Which of 15 crystals that contain tellurium reaches a density of 5.4 g/cm³, within 0.1 g/cm³? To answer this, the density is calculated with PBEsol in VASP, one candidate after another. The search can draw on the mean atomic mass, known for every candidate and set out in the table below.

```
candidate            mean atomic mass (u)
Mg2Sn2Te3S (Pmmm)                   87.61
NbAg3Te3Se (R3m)                   109.79
InAuTe2 (P3m1)                     141.75
Mg2Cd2TeSe3 (C2)                    79.74
Pb4Te3Se (P4/mmm)                  161.32
Sn3Pb3TeSe2S3 (Cm)                 113.29
LaAsTe (Pnma)                      113.81
Cd5TeSe2S2 (I-4m2)                  91.17
Cd2Pb4TeSe4S (Amm2)                127.43
Cd2Hg3Te4Se (Imm2)                 141.60
NaAlTe2 (I4/mcm)                    76.29
Sr2ZnTeO6 (C2/m)                    46.42
Cu2HgSiTe4 (I-42m)                 108.27
MnCoTe2 (P-3m1)                     92.27
Li2Zn3Te4 (P-43m)                   80.05
```

Earlier results for crystals that contain tellurium show that those with a higher mean atomic mass mostly have a higher density, and this trend guides the choice of candidates. The search begins with LaAsTe, whose density comes out as 6.9 g/cm³. The result is too high, so a candidate with a lower mean atomic mass is needed, and NaAlTe2, at 76.29 u, gives 4.5 g/cm³. A straight line through the last two results puts the target at a mean atomic mass of about 90.36 u. Among the remaining candidates, Cd5TeSe2S2 comes nearest, with 91.17 u, and it gives 5.4 g/cm³. It follows that this is the crystal being looked for, found after three runs.